Adjusting biaxial strain in the (001) plane to reach a given volume per atom in Mg3ZnO4 (Pm-3m)

Task: find the biaxial strain in the (001) plane at which the volume per atom of Mg3ZnO4 (Pm-3m) reaches 9.20 Å³, within 0.02 Å³. Calculations with PBEsol+D3(BJ) in SIESTA 5.4.2 answer this. The answer must come from runs at -3, -2, -1 and 0 %, since these are the only settings that can be computed.

Starting at -2 % gives 9.07 Å³.

The current value is too low, and stretching a crystal usually gives it more volume. The search therefore moves to -1 %. The result there is 9.20 Å³.

With this result inside the tolerance, the search ends. It took two runs.